### Finding the biaxial strain in the (0001) plane at which TaNbSe3S (P3m1) reaches a chosen mean nearest-neighbour distance

Calculations with PBE+D3(BJ) in GPAW are used to find out which biaxial strain in the (0001) plane brings the mean nearest-neighbour distance of TaNbSe3S (P3m1) to 2.561 Å, to within 0.002 Å. Calculations can only be carried out at the following settings: -1.5, 0, +1.5 and +3 %.

Starting at 0 %, the calculated value is 2.550 Å. Because stretching a crystal usually moves its atoms apart, and the value at this point is too low, it makes sense to move to +3 %. This run gave 2.573 Å. A straight line through the last two runs reaches the target at about +1.4 %. The nearest setting available is +1.5 %, which gives 2.561 Å. The result is within the tolerance, so the search is complete after three runs.